This entry determines, by MACE-MPA-0 calculations in MACE 0.3.16, the biaxial strain in the (001) plane at which CrC (rock salt) attains a maximum zone-centre phonon frequency without LO shift of 336.81 cm⁻¹ within 10.00 cm⁻¹. The available settings are limited to -3, -2, -1 and 0 %. No other settings can be run.

I start at 0 % and obtain 187.39 cm⁻¹. The first run used a setting at one end of the available range, and its result was too low. Only the settings on one side of it are left, so I run −1 % next. It gives 266.65 cm⁻¹.

From the last two runs, a straight line points to about −1.9 %. At −2 %, the nearest available setting, the result is 341.41 cm⁻¹. This meets the target of 336.81 cm⁻¹ within the tolerance, so no further run is needed.